This search concerns WS2 (single layer) and its electron affinity. The target is 3.547 eV, with a tolerance of 0.020 eV. The setting to vary is the strain along a shortest lattice vector under uniaxial stress, and the runs use PBE0@PBE in GPAW. Before these calculations, the structures were relaxed with another method. That method was PBE. We can run calculations at the following settings only: 0, +1.5, +3 and +4.5 %.

The first setting tried is 0 %. The calculation gives 3.325 eV. The first run was made at a setting at one end of the range, and its value was too low, so only settings on one side remain. The next run therefore uses +1.5 %, which gives 3.440 eV. A straight line through the two latest runs suggests about +2.9 %. The run is made at +3 %, the closest available setting. It gives 3.557 eV. This is within the tolerance of the target. The search stops here.